Which of 11 crystals that contain gallium has an effective hole mass of 0.710 mₑ, within 0.030 mₑ? The effective hole mass is calculated for one candidate at a time with r2SCAN in VASP. Candidates and their band gap, from prior calculations:

| candidate | band gap (eV) |
|---|---|
| GaIn5P6 (P-4m2) | 1.112 |
| AlGa2As2P (I-4m2) | 1.777 |
| Li2AlGaTe4 (Pc) | 2.146 |
| GaBiO3 (Cm) | 2.614 |
| ScAl2GaN4 (P3m1) | 3.295 |
| AlGa4InAs6 (P3m1) | 0.538 |
| GaSnBO4 (Pnma) | 3.385 |
| Al3Ga2As4P (Imm2) | 1.673 |
| Al7Ga2InSb6As4 (Pm) | 0.740 |
| GaInB2N4 (Pm) | 1.047 |
| Al3GaIn2SbAs5 (Cm) | 1.014 |

Earlier results for crystals that contain gallium show that those with a larger band gap mostly have a larger effective hole mass. This guides the choice.

1. The first candidate is Al7Ga2InSb6As4, with a calculated effective hole mass of 0.200 mₑ.
2. Too low. The next choice is AlGa2As2P, whose band gap is larger at 1.777 eV. It yields 0.205 mₑ.
3. This is too low, so the next candidate has a larger band gap: ScAl2GaN4, with 3.295 eV. It gives 0.693 mₑ.

It matches the target of 0.710 mₑ. Search complete after three runs.